# The band gap across crystals that contain nitrogen and the choice of a candidate

In this protocol the band gap of 11 crystals that contain nitrogen is calculated one crystal after the other with revPBE in SIESTA 5.4.2 until one of them reaches 2.442 eV within 0.100 eV. The table below gives, for each candidate, the mean nearest-neighbour distance obtained in earlier calculations.

```
candidate  structure  mean nearest-neighbour distance (Å)
ZrHfN2          P3m1                                 2.29
Sr2ZrHfN4       C2/m                                 2.38
YZnSiN3           Cc                                 1.89
Zr4HfN5         I4/m                                 2.28
Y3GaN4         P-43m                                 2.16
TaNbN2          Imm2                                 2.23
ZnSnN2          P3m1                                 2.09
TaNb2N3         C2/m                                 2.19
ZrSi4GeN8         Pm                                 1.79
HfN         wurtzite                                 2.14
GaAlN2          R-3m                                 2.09
```

Earlier results for crystals that contain nitrogen show that those with a larger mean nearest-neighbour distance mostly have a smaller band gap, and this guides the choice of the next candidate. The search starts with TaNb2N3, whose band gap is calculated to be 0.000 eV. The result is below the target, so we continue with ZrSi4GeN8, a candidate with a smaller mean nearest-neighbour distance (1.79 Å), and obtain 2.413 eV. The crystal therefore matches the target within the tolerance and is the one the search was looking for.